GeSnTeSe (R3m): adjusting shear strain between [0001] and [1-100] to reach a chosen mean nearest-neighbour distance

We determine the shear strain between [0001] and [1-100] for which the mean nearest-neighbour distance of GeSnTeSe (R3m) equals 2.8625 Å within 0.0006 Å, and we do so by running PBE calculations in the unnamed code. We can only run the calculations at 0, +1.12, +2.25 and +3.38 %.

We start at 0 % and obtain 2.8668 Å. I start at one end of the range, and the result is too high. This leaves settings on one side only. With +1.12 %, the value becomes 2.8625 Å. The search stops here, with two runs in total, because this value matches 2.8625 Å closely enough.